# Selecting one of the films that contain phosphorus by its electron affinity

The question was which of 11 films that contain phosphorus had an electron affinity of 4.42 eV, within 0.10 eV. The electron affinity was calculated with r2SCAN in VASP, one candidate at a time. All structures used here had first been relaxed with PBEsol. Values of the band gap, known for each candidate from earlier work, are given in the table below.

```
candidate	crystal structure	film	band gap (eV)
Al2InP3(010)	Imm2	5.9 Å	0.6
InBAsP(11-20)	P3m1	3.7 Å	1.3
Al2SbP(11-20)	R3m	8.2 Å	1.1
B3PN2(11-20)	P3m1	6.9 Å	0.5
K4HgP2(11-20)	R-3m	5.6 Å	0.8
Al3SbAsP(010)	Cm	6.1 Å	0.4
Ga3AsP2(11-20)	P3m1	5.8 Å	0.5
AlPS4(100)	I-4	5.5 Å	3.3
Ga4InP5(11-20)	R3m	3.9 Å	2.1
AlPO4(001)	P2_1	4.5 Å	6.4
B4PN3(11-20)	P3m1	4.0 Å	0.5
```

The selection was guided by earlier results for films that contain phosphorus, in which the electron affinity was mostly smaller where the band gap was larger.

1. For Al3SbAsP(010), the first candidate, the electron affinity was 5.11 eV.
2. Since the result was too high, the search moved to Al2SbP(11-20), a crystal with a larger band gap of 1.1 eV. Its value was 4.24 eV.
3. A straight line through the last two results put the target at a band gap of about 1.0 eV. Of the candidates left, K4HgP2(11-20) came nearest, at 0.8 eV, and it gave 1.27 eV.
4. Contrary to the rule of thumb, K4HgP2(11-20) gave a value further from the target. The band gap was thus not the only factor, and the search continued. As the value was below the target, B3PN2(11-20) was calculated next, having a smaller band gap, 0.5 eV. It gave 4.44 eV.

This result met the target of 4.42 eV within the tolerance, so the crystal sought had been identified after four runs.